**Matching a required net spin moment per atom across crystals that contain yttrium**

To determine which of 13 crystals that contain yttrium has a net spin moment per atom of 1.06 μB (tolerance 0.06 μB), successive r2SCAN calculations were performed in the unnamed code, one candidate at a time. The table below gives the volume per atom of every candidate as known from previous calculations.

| candidate | volume per atom (Å³) |
|---|---|
| Gd3YCu2O8 (Amm2) | 12.6 |
| LaY2TiO6 (P3m1) | 13.3 |
| PrYH6 (P4/mmm) | 9.2 |
| GdYSc2O6 (Pmn2_1) | 12.4 |
| Y2NiO4 (I4/mmm) | 11.9 |
| YTiAl2O6 (I-42m) | 9.6 |
| Ho3YN4 (Pm-3m) | 14.4 |
| GdLu4Y3O12 (Pm) | 13.5 |
| BaYFe2O5 (P4/mmm) | 12.7 |
| YFe3 (R-3m) | 15.8 |
| GdYGe2 (Amm2) | 23.1 |
| SrYFe2O5 (P4/mmm) | 12.2 |
| TbYGa4 (P6/mmm) | 20.9 |

Among crystals that contain yttrium, earlier results show that a larger volume per atom generally goes with a larger net spin moment per atom. This trend guided the choice of candidates.

We began with SrYFe2O5, for which the net spin moment per atom was calculated to be 0.95 μB. Since the value was too low, BaYFe2O5 was calculated next, its volume per atom of 12.7 Å³ being larger. The result was 0.98 μB. To raise the value, a candidate with a larger volume per atom was selected. LaY2TiO6, with 13.3 Å³, gave 0.10 μB. Contrary to the rule of thumb, the value for LaY2TiO6 lies further from the target, so the volume per atom is not all that matters. The search was continued. With the result below the target, the search moved to TbYGa4, whose volume per atom is larger at 20.9 Å³, and obtained 1.03 μB. As the value lies within the tolerance, this is the crystal sought, found after four runs.